Here we look for a crystal among 13 crystals that contain tantalum with a mean nearest-neighbour distance of 2.70 Å, within 0.03 Å, calculating the mean nearest-neighbour distance with r2SCAN in VASP candidate by candidate.

Each candidate's mean atomic mass is already available, as listed here.

\begin{tabular}{lrr}
\hline
candidate & structure & mean atomic mass (u) \\
\hline
NaTaO3 & Amm2 & 50.4 \\
Ta2Ni & I4/mcm & 140.2 \\
TaAsO4 & Cmmm & 53.3 \\
Ta2NbSb & Ama2 & 144.1 \\
TaNb2WO8 & Cmm2 & 56.5 \\
Ta4MoC5 & R-3m & 88.0 \\
TaNb3P4 & Cc & 72.9 \\
LaTaO4 & Cmmm & 64.0 \\
TaSi5Ge3C3 & Cm & 47.9 \\
ZrTa2C3 & C2/m & 81.5 \\
Ta2O5 & Pmmn & 63.1 \\
LuTaO4 & Immm & 70.0 \\
ScTaSiGeO8 & I-4m2 & 37.9 \\
\hline
\end{tabular}

Among crystals that contain tantalum, a higher mean atomic mass has mostly gone with a larger mean nearest-neighbour distance in earlier results. That is a useful guide for picking the next candidate.

The first candidate is ZrTa2C3, and its mean nearest-neighbour distance comes out as 2.25 Å.

That is too low, so the next candidate has a higher mean atomic mass: Ta2Ni, with 140.2 u. It gives 2.56 Å.

That is below the target. Next comes Ta2NbSb, with a higher mean atomic mass of 144.1 u, and it gives 2.71 Å.

That matches 2.70 Å within the tolerance, so this crystal is the one sought, found after three runs.